For Sc3Al2InN6 (C2) we seek the strain along [001] under uniaxial stress that brings its band gap to 3.18 eV, allowing a tolerance of 0.01 eV. The calculations are run with PBE0 in VASP 6.6.1. The crystal structures had been relaxed beforehand with r2SCAN. We are restricted to the settings -3, -2, -1 and 0 %, since runs are possible at these and at no others.

The first run, at 0 %, gives 3.26 eV.

The opening run, at an extreme setting, gave too high a value. That leaves settings on a single side. Next is -1 %, with a result of 3.20 eV.

The direction was correct but the distance too small, so -3 % comes next, giving 3.06 eV.

The runs at -3 % and -1 % bracket the target. A run at -2 %, inside that interval, yields 3.13 eV.

No available setting meets the tolerance. The target, 3.18 eV, falls between the results at the neighbouring settings -2 % and -1 %, and the nearer of them is -1 %, giving 3.20 eV. Interpolating linearly between the two, we would reach the target at roughly -1.3 %.